## Which of the crystals of four elements has the wanted transverse speed of sound

One candidate at a time, MACE-MPA-0 runs in MACE look for a crystal among 9 crystals of four elements with a transverse speed of sound of 3.024 km/s, within 0.050 km/s.

Earlier calculations already provide the volumes per atom of the candidates, shown here:

| candidate | structure | volume per atom (Å³) |
|---|---|---|
| AlGaIn2O6 | P-6m2 | 11.63 |
| Al4Sb3As3P4 | R3m | 25.88 |
| Ba2SiGeO6 | P2_1 | 17.31 |
| ZnGeSnO4 | Pmma | 13.50 |
| La2YScO6 | Pm | 16.93 |
| ZrHf3PC3 | Pmmm | 13.95 |
| Mg2ZnCdO4 | C2/m | 10.92 |
| Mg2Zn3CdO6 | Cm | 13.00 |
| CoNiSiGe | P2_1 | 11.74 |

Among crystals of four elements, those whose volume per atom is larger have mostly shown a lower transverse speed of sound in earlier results. The search uses this as a guide.

1. First up is Al4Sb3As3P4, at 2.090 km/s.
2. The result is too low. Next comes Ba2SiGeO6, whose volume per atom is smaller (17.31 Å³). It gives 2.405 km/s.
3. To go up, the next choice is CoNiSiGe, whose volume per atom of 11.74 Å³ is smaller. It gives 3.056 km/s.

This is the crystal that was wanted, and the search ends.